Finding the biaxial strain in the (100) plane that gives MgZnH4O4 (P2/m) a chosen density

At which biaxial strain in the (100) plane does the density of MgZnH4O4 (P2/m) come to 3.23 g/cm³, within 0.01 g/cm³? This is answered with calculations using PBE+D4 in CP2K. At settings other than -2.4, -1.2, 0, +1.2 and +2.4 %, no runs could be done.

The first run, at +1.2 %, gives 3.12 g/cm³.

Up to this point the value was too low. It is known that stretching a crystal usually lowers its density, so the search moved to 0 % and obtained 3.17 g/cm³.

The last two runs give a linear estimate of about -1.4 %. The nearest setting to this is -1.2 %, where the result is 3.23 g/cm³.

The result lies close enough to 3.23 g/cm³ to count as a match, and the search stopped here.